The biaxial strain in the (001) plane at which the in-plane stress of Si6SnC7 (I-4m2) reaches 7.143 GPa, within 0.800 GPa, is determined from calculations with PET-OMat-S in UPET. Only the settings -2, -1, +1 and +2 % could be sampled in the runs.

The first calculation, at -2 %, gives -8.225 GPa.

Because more stretching needs more tensile stress, and the current value is too low, the search was moved to -1 %. There, -3.951 GPa was obtained.

Assuming a linear dependence between the last two points, the target would be reached at about +1.6 %. At +2 %, the nearest setting available, 7.082 GPa is obtained.

Since the deviation from 7.143 GPa is within the tolerance, this setting was accepted and the search was terminated after three runs.